# Finding the pressure at which Mg6Sb3As (R-3m) reaches a wanted volume per atom

This search targets a volume per atom of 25.7 Å³ (within 0.1 Å³) for Mg6Sb3As (R-3m), varying the pressure. All runs use r2SCAN in VASP 6.6.1. Runs can be performed at 0, 1, 2, 3 and 4 GPa, but not at any intermediate setting.

Starting at 0 GPa, we obtain 27.4 Å³. Because pressure lowers the volume per atom, a value that is too high points toward 2 GPa. That run gives 26.3 Å³. A straight line through the last two runs reaches the target at about 3.1 GPa. The nearest available setting, 3 GPa, gives 25.9 Å³. The last step went the right way but not far enough, so we go on to 4 GPa, which gives 25.4 Å³. The search ends without a match. Results for 3 GPa and 4 GPa, two adjacent settings, enclose 25.7 Å³ but both miss the tolerance. We report 3 GPa, at 25.9 Å³, as the closest, and estimate from a straight line that the target would be reached at about 3.4 GPa.